For Zn5CdS6 (P3m1), a volume per atom of 21.7 Å³ is wanted, within 0.1 Å³. The biaxial strain in the (0001) plane that gives it is found from PBE calculations in VASP. Calculations can be carried out at 0, +1, +2 and +3 %, and at no other settings.

The search is started at +1 %. The result is 21.4 Å³. +3 % is chosen next. The reason is that the current value is too low and stretching a crystal usually gives it more volume. The run at +3 % gives 22.0 Å³.

The target is placed at about +2.0 % by a straight line through the last two runs. The run at +2 %, the nearest setting, gives 21.7 Å³. This lies within the tolerance of the target. The search is finished after three runs.

All runs described above are listed below in the order in which they were made.

```
strain (%),volume per atom (Å³)
1,21.4
3,22.0
2,21.7
```